Finding the biaxial strain in the (100) plane that gives Si2GeO6 (C222) a target volume per atom

Which biaxial strain in the (100) plane gives Si2GeO6 (C222) a volume per atom of 14.53 Å³, to within 0.03 Å³? Runs with PBEsol in VASP 6.6.1 settle the question. For this task, you pick your runs from -2, -1, 0, +1 and +2 % and from nothing else.

Run one uses 0 % and returns 14.66 Å³. So far the result is too high. We know that stretching a crystal usually gives it more volume. This tells us which side to search, and the next run uses -1 %, which gives 14.51 Å³. That meets the target within the tolerance. The search ends here, after two runs. Exactly 14.53 Å³ corresponds to about -0.87 %, interpolated between the runs.